The task: find among 15 crystals that contain sodium one whose band gap is 2.84 eV, within 0.20 eV. I worked through the candidates one at a time with PBE in CP2K. Here is the mean nearest-neighbour distance of each candidate, as found in earlier calculations.

```
candidate	mean nearest-neighbour distance (Å)
Na5Li3HfO6 (R3)	2.096
NaInF4 (R-3m)	2.218
Na8HfO6 (R-3)	2.248
NaLi2F3 (Immm)	2.060
KNaPbP2 (P-4m2)	2.888
NaMgSb (P4/nmm)	3.025
NaNbO3 (R-3)	2.006
Na3ClO (Pm-3m)	2.466
NaLaZrTiO6 (P2/m)	2.110
Na8S3O (Pm-3m)	2.631
Na2HgO2 (I4/mmm)	2.154
Na3ICl2 (P-3m1)	2.957
NaNbO3 (P4/mbm)	2.104
NaBiS2 (P4/mmm)	2.789
NaCrO2 (R-3m)	2.122
```

Earlier results for crystals that contain sodium show that those with a larger mean nearest-neighbour distance mostly have a smaller band gap, and I used this to guide my choice. The first candidate is NaNbO3 (P4/mbm), and its band gap comes out as 1.58 eV. Falling short of the target, I turned to a crystal with a smaller mean nearest-neighbour distance, NaNbO3 (R-3) at 2.006 Å. It gives 4.02 eV. The linear estimate from the last two results is a mean nearest-neighbour distance of about 2.053 Å. NaLi2F3, with 2.060 Å, is nearest among those left and gives 7.19 eV. The rule of thumb failed for NaLi2F3, whose result moved away from the target. So the mean nearest-neighbour distance is only part of the picture, and I continued. Since the value is too high, I chose Na5Li3HfO6, with a mean nearest-neighbour distance of 2.096 Å, which is larger. The result is 3.04 eV. With this, the search is over: this crystal is the one I was after.